# Search over thickness of a film with (10-11) faces for a target mean nearest-neighbour distance of AlB2 (P6/mmm)

Task: find the thickness of a film with (10-11) faces at which AlB2 (P6/mmm) has a mean nearest-neighbour distance of 1.897 Å (tolerance 0.001 Å). Calculations are run with PBEsol in GPAW. Runs are possible only at the following settings: 6.1, 10.2, 14.2 and 18.3 Å.

The first run is made at 14.2 Å. Result: 1.911 Å. The value is above the target. A second run at 6.1 Å is made to find the direction and gives 1.888 Å.

The target lies between the results at 6.1 Å and 14.2 Å, so 10.2 Å is taken next. It gives 1.897 Å. The result lies within the tolerance of the target, so the search was ended after three runs.